The aim is to determine at which pressure the minimum direct gap of In2SeS (P3m1) reaches 1.985 eV, within 0.010 eV. This is addressed with calculations at the PBE0@PBE level in GPAW. The crystal structures had been relaxed with PBE+D3(BJ) beforehand. Calculations are available only at 0, 1.5, 3 and 4.5 GPa.

A first calculation at 1.5 GPa yields 1.883 eV. The value is lower than the target. To establish which way to proceed, a second calculation is performed at 3 GPa, which yields 1.983 eV. The result meets the target of 1.985 eV within the tolerance, so the search stops after two runs.